**Candidates for a target band gap among crystals that contain indium**

Which of 9 crystals that contain indium has a band gap of 0.67 eV within 0.08 eV? Candidates are calculated one at a time with TASK in GPAW 26.7.0. Structures: relaxed in advance with PBE, not with the method used for these values. Each candidate's mean atomic mass is available in advance, as listed:

| candidate | structure | mean atomic mass (u) |
|---|---|---|
| ZnIn2O4 | spinel | 51.29 |
| GaInAsP | Cm | 72.61 |
| CaIn2As2 | P6_3/mmc | 83.91 |
| InAs | zinc blende | 94.87 |
| Ga2InP3 | R3 | 57.86 |
| In2TeC | R3m | 92.31 |
| GaInO3 | Cm | 46.51 |
| Ga4InP5 | Imm2 | 54.86 |
| SrIn2As2 | P6_3/mmc | 93.42 |

Guide for crystals that contain indium: a higher mean atomic mass mostly means a smaller band gap, according to earlier results. Candidate 1: GaInAsP. Result: 1.19 eV. The last value is too high. Moving to a higher mean atomic mass, the next candidate is CaIn2As2, with 83.91 u. It gives 0.63 eV. This crystal is the one sought. The search is complete.